### Finding the biaxial strain in the (100) plane at which Na4TeO5 (P-1) reaches a set volume per atom

Goal: the biaxial strain in the (100) plane at which the volume per atom of Na4TeO5 (P-1) reaches 12.101 Å³, within 0.030 Å³. Calculations use PBE in VASP. The available settings are -3.6, -2.4, -1.2 and 0 %. No others can be run.

Starting point: 0 %. Result: 12.818 Å³. The value so far is too high. It is known that stretching a crystal usually gives it more volume. So the next setting is -1.2 %. It gives 12.579 Å³. Drawing a straight line through the two latest runs points to about -3.6 %. So the next run is at -3.6 %, which gives 12.118 Å³. This is within the tolerance. The search ends here.